The aim is to find which of 13 crystals of four elements has an effective electron mass of 0.13 mₑ, within 0.03 mₑ. The effective electron mass is calculated for one candidate at a time with r2SCAN in VASP 6.6.1. The band gap of each candidate, known from earlier calculations, is listed in the following table.

| candidate | structure | band gap (eV) |
|---|---|---|
| GaIn5As2P4 | P1 | 0.8 |
| Hf2SiSnO8 | I-4m2 | 4.2 |
| SrAlSnH | P3m1 | 0.9 |
| YSc4Al2N7 | Cm | 0.8 |
| Al2GaIn5N8 | Cm | 0.9 |
| AlGaInAs3 | Cm | 1.0 |
| LaYAu2O4 | P-6m2 | 3.1 |
| Al3GaCu4O8 | C2/m | 2.0 |
| Cd12TeSeS10 | P1 | 1.2 |
| LaLuAl2O6 | R32 | 5.4 |
| Ca2NbAlO6 | Fm-3m | 3.5 |
| CsRb2ScF6 | I4/m | 6.8 |
| ZrSiGe2O8 | Pm | 2.1 |

Earlier results for crystals of four elements show that a larger band gap mostly goes with a larger effective electron mass. This tendency guided the choice of candidates. The first calculation, for GaIn5As2P4, yields an effective electron mass of 0.06 mₑ. The value falls short of the target. The next candidate therefore has a larger band gap: Cd12TeSeS10, at 1.2 eV, which gives 0.14 mₑ. This crystal is therefore the one sought.